Aim: find the pressure at which GeO2 (Pa-3) has a minimum optical phonon frequency of 190.04 cm⁻¹, within 0.70 cm⁻¹. Method: rigid-ion Morse, run in LAMMPS. Runs are possible only at 0, 3, 6 and 12 GPa.

The search begins at 0 GPa, which gives 175.90 cm⁻¹.

3 GPa comes next and gives 179.62 cm⁻¹. The opening run, made at the end of the range, came out too low, which left only one direction to search.

A straight line through the last two runs reaches the target at about 11.4 GPa. The nearest available setting, 12 GPa, gives 190.00 cm⁻¹.

That meets the target of 190.04 cm⁻¹ within the tolerance, so no further runs are needed.